We wanted to find the biaxial strain in the (001) plane at which In2O3 (Ia-3) had a density of 7.233 g/cm³, give or take 0.010 g/cm³. For that we ran PBEsol in VASP. Only the settings -3, -2, -1 and 0 % are admissible for the calculations.

We started at -1 % and got 7.079 g/cm³. Since stretching a crystal usually lowers its density, and our value was too low, we went to -3 % next. It came out at 7.232 g/cm³. So we had hit the target within the tolerance and stopped.